Target for TiIr2RuO8 (Cmm2): a uniaxial stress of 4.82 GPa, within 0.50 GPa. I change the strain along [010] under uniaxial stress and calculate each setting with SevenNet-0 in SevenNet. My runs have to be done at one of -1.6, -0.8, +0.8 and +1.6 %.

I started at −1.6 % and got −4.93 GPa. So far the result is too low. I know that more stretching needs more tensile stress, so the next setting to try was −0.8 %. It gave −2.40 GPa.

A straight line through the last two runs reaches the target at about +1.48 %. The nearest setting available is +1.6 %, which gives 4.58 GPa. Good enough: the result is within tolerance, and I made three runs in total.

Below is each run I described above, listed in the order of running.

```json
[
  {"strain (%)": -1.6, "uniaxial stress (GPa)": -4.93},
  {"strain (%)": -0.8, "uniaxial stress (GPa)": -2.40},
  {"strain (%)": 1.6, "uniaxial stress (GPa)": 4.58}
]
```